### Tuning the volume per atom of Ti2Ta2VC5 (R-3m) by biaxial strain in the (0001) plane

Calculations with PET-OMAD-S in UPET are used to find the biaxial strain in the (0001) plane that brings the volume per atom of Ti2Ta2VC5 (R-3m) to 10.461 Å³, within 0.030 Å³. Calculations can be done at -1.5, 0, +1.5 and +3 % and at no other setting.

The first value, obtained at 0 %, is 10.078 Å³.

It is known that stretching a crystal usually gives it more volume. With the current value too low, the search continues at +1.5 %, which yields 10.264 Å³.

By a linear estimate from the last two runs, the target lies at about +3.1 %. The next run is at +3 %, the nearest available setting, and gives 10.453 Å³.

The result lies close enough to 10.461 Å³, so the search stops after three runs.